### Finding a target band gap among crystals of space group Imm2

Which of 10 crystals of space group Imm2 has a band gap of 0.684 eV, within 0.060 eV? The band gap is calculated with AM05 in Quantum ESPRESSO, one candidate at a time. The crystal structures had been relaxed with PBEsol before these calculations.

The known mean atomic mass of the candidates is as follows.

```
candidate,mean atomic mass (u)
SrCaRu2O6,43
Al2GaAs2P,51
In3As2P,88
Sc2AlGaN4,30
MnZnCdS3,55
Ta5NbC3N3,90
MnZnCdSe3,78
P3N5,20
Al3As2P,44
Ga3As2P,65
```

The choice follows a trend seen in earlier results for crystals of space group Imm2. Those with a higher mean atomic mass mostly have a smaller band gap.

The first candidate is SrCaRu2O6. Its band gap comes out at 0.000 eV.

This is too low. So a crystal with a lower mean atomic mass is next: P3N5, with a mean atomic mass of 20 u. It gives 2.538 eV.

This is too high. So a crystal with a higher mean atomic mass is next: Sc2AlGaN4, with a mean atomic mass of 30 u. It gives 0.671 eV.

This is the crystal that was sought.